A screen of crystals of space group P-3m1 by minimum direct gap

Which of 11 crystals of space group P-3m1 has a minimum direct gap of 4.9 eV, within 0.2 eV? The minimum direct gap is calculated for one candidate at a time, with r2SCAN in VASP. Before these calculations, all structures were relaxed with PBE+D3(BJ). Already available for all candidates is the mean atomic mass, shown in the table.

```
candidate  mean atomic mass (u)
PtSn2S6                    69.4
W2Te3Se                   138.2
Zn2Ga2S5                   47.8
Al2InN3                    35.1
Mo2Se3S                    76.8
MgAl2H8                     7.8
CdI2                      122.1
ZrTe2O8                    43.1
MgAl2SiO6                  20.2
TiSn2S6                    53.1
ZrHfSe4                    97.6
```

Earlier results for crystals of space group P-3m1 show that those with a higher mean atomic mass mostly have a smaller minimum direct gap. This guides the choice of candidates.

For W2Te3Se, the first candidate, the calculated minimum direct gap is 0.7 eV.

To bring the value up, the search moves to a lower mean atomic mass. With 35.1 u, Al2InN3 is chosen, and it gives 2.0 eV.

This is too low, so a crystal with a lower mean atomic mass is tried next: MgAl2H8, whose mean atomic mass is 7.8 u. It gives 5.6 eV.

A linear estimate from the last two results places the target near a mean atomic mass of 13.1 u. The closest remaining candidate is MgAl2SiO6 (20.2 u), which yields 2.1 eV.

The search ends here without a match. From the results so far and the rule that guided the search, the wanted crystal should have a mean atomic mass between 7.8 u and 20.2 u, but none of the untried candidates falls in that range. The closest result came from MgAl2H8, at 5.6 eV.